## Thickness of a film with (010) faces needed for a target electron affinity of CdGeN2 (Pna2_1)

Which thickness of a film with (010) faces brings the electron affinity of CdGeN2 (Pna2_1) to 4.22 eV, within 0.02 eV? Calculations with HSEsol+SOC, done in the unnamed plane-wave code, settle this. The structures used here come from a relaxation with HSE06. That step came first. Calculations can be done at 3.4, 6.9, 10.3 and 13.7 Å and at no other setting.

Start at 10.3 Å. The run gives 4.30 eV. The value so far is too high. A second run follows at 3.4 Å, to see which way to go. Result: 3.83 eV. The results at 3.4 Å and 10.3 Å bracket the target. So 6.9 Å is next. Result: 4.23 eV. This matches 4.22 eV within the tolerance. The search stops after three runs.